This page records a search for the biaxial strain in the (001) plane at which the density of WClO2 (P4/mmm) comes to 6.05 g/cm³, with a tolerance of 0.01 g/cm³. All runs use LDA in SIESTA 5.4.2. We can run calculations at -0.8, 0, +0.8 and +1.6 % and at no other settings.

The first run, at 0 %, gives 6.22 g/cm³.

The current value is too high. It is known that stretching a crystal usually lowers its density, so +0.8 % is the sensible next step. The run at +0.8 % gives 6.13 g/cm³.

On a straight line through the two most recent points, the target would be met at about +1.51 %. The closest available setting, +1.6 %, gives 6.05 g/cm³.

This meets the target of 6.05 g/cm³ within the tolerance, so no further runs are needed.

Here is the full list of runs from this section, in the order they were run.

```
strain (%),density (g/cm³)
0,6.22
0.8,6.13
1.6,6.05
```